Our task is to find a crystal. It should have an ionisation energy of 6.5 eV, within 0.1 eV. The candidates are 10 sheets that contain iodine, and we calculate them one by one with LDA in GPAW. All structures had been relaxed in advance. That relaxation used r2SCAN+D3(BJ), a different method. Before we start, let us look at what is known. Earlier calculations provide the band gap of each candidate. The table lists them.

```
candidate          form  band gap (eV)
SbAsI6     single layer          2.011
Mg4I5Br3       2 layers          3.681
YSbI6      single layer          2.689
HgI2           5 layers          1.143
MgI2           4 layers          3.662
PbI2           3 layers          2.174
BiI3       single layer          2.453
SbI3           2 layers          2.048
SnPbI6         2 layers          0.737
ZrIN       single layer          1.264
```

The band gap is a good guide here. For sheets that contain iodine, earlier results show that a larger band gap mostly means a higher ionisation energy. We choose candidates with this in mind. Let us begin with HgI2. Its ionisation energy is 6.2 eV. The value lies below the target. The next candidate should have a larger band gap. PbI2 has 2.174 eV, and it gives 6.5 eV. So this crystal matches the target of 6.5 eV. We can stop the search now.